The aim is to find the biaxial strain in the (0001) plane at which the volume per atom of NiS (NiAs type) reaches 12.62 Å³, within 0.02 Å³. Calculations with PBEsol in VASP 6.6.1 are used to answer this. Only the settings -1, 0, +1 and +2 % were available for the runs.

At +1 %, the first calculation gives a value of 12.88 Å³. At this point the result is too high. It is known that stretching a crystal usually gives it more volume. This points the search toward 0 %, where the value is 12.75 Å³. From the last two runs, a linear estimate puts the target at about -1.0 %. The closest setting available is -1 %, and there the result is 12.62 Å³. Since this falls within the tolerance, the search is finished.